# Share of Si replaced by Ti needed for a chosen band gap in SiO2 (P3_121)

This entry tracks a search for the share of Si replaced by Ti that brings the band gap of SiO2 (P3_121) to 3.54 eV, within 0.09 eV, using PBE calculations in GPAW. Calculations are available only at the following settings: 0, 33.3, 66.7 and 100 %.

Starting from 0 %, the first result is 5.61 eV.

The first run sat at one end of the available settings and its value came out too high. That leaves only the settings on one side, so the next run uses 33.3 %, which gives 4.16 eV.

Still short of the target, though in the right direction. A run further along, at 66.7 %, yields 3.58 eV.

The search is finished: the result lies within the tolerance, reached in three runs.